**Search among crystals with the Heusler structure for a target lattice parameter a**

The task is to find which of 12 crystals with the Heusler structure has a lattice parameter a of 6.0753 Å, within 0.0500 Å. The lattice parameter a is calculated for one candidate at a time with MACE-MPA-0 in MACE.

The mean atomic mass of each candidate is already known and is listed below.

| candidate | mean atomic mass (u) |
|---|---|
| TbInAu2 | 166.92 |
| CuAg2Sn | 99.50 |
| VAlFe2 | 47.40 |
| TiNi2Sn | 70.99 |
| Ni2AgSn | 85.99 |
| MnGaCo2 | 60.63 |
| NiCu2Sn | 76.12 |
| RbLi2Sb | 55.28 |
| AlCu2Pt | 87.29 |
| VMn2Si | 47.23 |
| ScZn2Ru | 69.20 |
| TiRu2Sn | 92.18 |

Among crystals with the Heusler structure, a higher mean atomic mass has mostly been found together with a larger lattice parameter a in earlier results. This trend is used to select candidates.

First run: VMn2Si, with a lattice parameter a of 5.6838 Å. Too low. Moving to a higher mean atomic mass, the next run is TiNi2Sn (mean atomic mass 70.99 u), with a result of 6.1120 Å. The crystal therefore matches the target, and no further candidates are needed.